Calculations with AM05 in SIESTA 5.4.2 are used to find a strain along [100] under uniaxial stress for HfSiO4 (Ima2). At that setting, the minimum direct gap should equal 5.072 eV within 0.009 eV. The geometries were not relaxed with the same method. They had been relaxed with PBE in advance. Runs are possible at -1, -0.5, 0, +0.5 and +1 %, and at no other setting.

A first calculation at 0 % yields 4.996 eV.

This is too low. One run does not show which way to go. A second run is therefore made at +1 %. It gives 5.077 eV.

The result is close enough to 5.072 eV. The search is complete after two runs.

An interpolation between the runs places the exact value of 5.072 eV at about +0.938 %.